Search across 10 crystals of two elements. Target mean nearest-neighbour distance: 2.6294 Å ± 0.0200 Å. Each candidate is run with SCAN in VASP 6.6.1.

The table lists the known mean atomic mass of each candidate.

| candidate | mean atomic mass (u) |
|---|---|
| NbAs (I4_1md) | 83.9 |
| MnIr (P4/mmm) | 123.6 |
| MgSe (P4_2/mnm) | 51.6 |
| Cu2O (Pn-3m) | 47.7 |
| GeTe (R3m) | 100.1 |
| NbP (I4_1md) | 61.9 |
| CsI (rock salt) | 129.9 |
| Si3Ge (P-4m2) | 39.2 |
| CoCu2 (fluorite) | 62.0 |
| TaCo3 (Cu3Au type) | 89.4 |

Earlier results for crystals of two elements show that a higher mean atomic mass mostly comes with a larger mean nearest-neighbour distance. This guides the choice of candidate.

1. First candidate: MgSe. Mean nearest-neighbour distance: 2.5462 Å.
2. This lies below the target. A crystal with a higher mean atomic mass is tried next: NbP, at 61.9 u. The result is 2.5326 Å.
3. Against expectation, NbP lands further from the target. So mean atomic mass is not the only factor. Result too low. Next candidate CoCu2, mean atomic mass 62.0 u, higher than before. Result 2.3788 Å.
4. CoCu2 breaks the rule of thumb. Other factors besides mean atomic mass matter here. Result too low. Next candidate NbAs, mean atomic mass 83.9 u, higher than before. Result 2.6185 Å.

That matches the target of 2.6294 Å, so this crystal is the answer. Search closed after four runs.